# Search over share of Si replaced by Ge for a wanted mean nearest-neighbour distance of W2MoSi6 (C222)

Which share of Si replaced by Ge gives W2MoSi6 (C222) a mean nearest-neighbour distance of 2.6057 Å within 0.0040 Å? Runs with r2SCAN+D3(BJ)-ATM in the unnamed code answer this. Of all settings, only 0, 33.3, 50, 83.3 and 100 % can be used for runs.

At 100 % the value is 2.6389 Å. With the value from the extreme setting too high, the search moves inward to 50 %, which gives 2.5949 Å. Since the target falls between the runs at 50 % and 100 %, 83.3 % is next. It gives 2.6058 Å. That matches 2.6057 Å within tolerance, and the search stops here, after three runs.